Target: volume per atom = 45.1 Å³ ± 1.0 Å³. Candidates: 13 crystals that contain caesium. Method: PBE in SIESTA, one candidate per run.

The following table gives the known mean atomic mass of all candidates.

```
candidate          structure  mean atomic mass (u)
CsPbF3      cubic perovskite                    79
Cs2AgSbI6              Fm-3m                   126
CsLaS2                  R-3m                    84
Cs4IBr3                Im-3m                   112
CsKINO8                I-4m2                    37
CsGeI2Br                Pmmm                   108
Cs2SeBr6               Fm-3m                    92
Cs2NaYBr6              Fm-3m                    86
CsMgCl3             P6_3/mmc                    53
Cs4InTl3I8             P-3m1                   142
Cs4I3Cl                Im-3m                   118
CsTiBr3             P6_3/mmc                    84
CsInSn2O6             P4/mmm                    58
```

Among crystals that contain caesium, a higher mean atomic mass has in earlier results mostly gone with a larger volume per atom. The choice of candidates follows this rule. Run 1: Cs2NaYBr6, 36.4 Å³. The value is below the target, which calls for a higher mean atomic mass. CsGeI2Br, at 108 u, gives 40.6 Å³. From a straight line through the two latest results, the mean atomic mass sought is about 132 u, so Cs2AgSbI6, whose mean atomic mass of 126 u is nearest among those remaining, is calculated next. It gives 44.9 Å³. This is the crystal sought. The search is complete after three runs.